### Among crystals of three elements: finding a crystal with a given transverse speed of sound

The task was to find a crystal with a transverse speed of sound of 4.60 km/s, within 0.10 km/s, among 16 crystals of three elements. Calculations used PET-OMat-S in UPET 0.3.1, one crystal after another.

The mean atomic mass was already known for every candidate. It is listed below.

```
candidate          mean atomic mass (u)
Ge3SeS2 (P2/m)                    60.16
ZrCrN2 (P-3m1)                    42.81
InCu2Sn (P-6m2)                   90.16
CaSiGe (R3m)                      46.93
TiMn2Ga5 (I4/mmm)                 63.29
InNi2Sn (Heusler)                 87.73
Ti2MnIr (P4/mmm)                  85.72
Co4Ni3Cu5 (Pmm2)                  60.80
InCuAu2 (P4/mmm)                 143.08
Mg3NiC4 (Immm)                    22.46
AlCuPt (P3m1)                     95.20
Ta2Co3Ru3 (Pmmm)                 105.24
MnCrP2 (P-3m1)                    42.22
V6GaPb (Pm-3)                     72.82
Hf2Si3Ge (C2)                     85.64
Al9CoNi5 (R3)                     39.68
```

Among crystals of three elements, a higher mean atomic mass had mostly gone with a lower transverse speed of sound in earlier results. We used this to choose.

The search began with AlCuPt, which gave 2.10 km/s.

This was too low. We picked Mg3NiC4, with a lower mean atomic mass of 22.46 u. The result was 4.59 km/s.

This crystal met the target of 4.60 km/s. The search ended.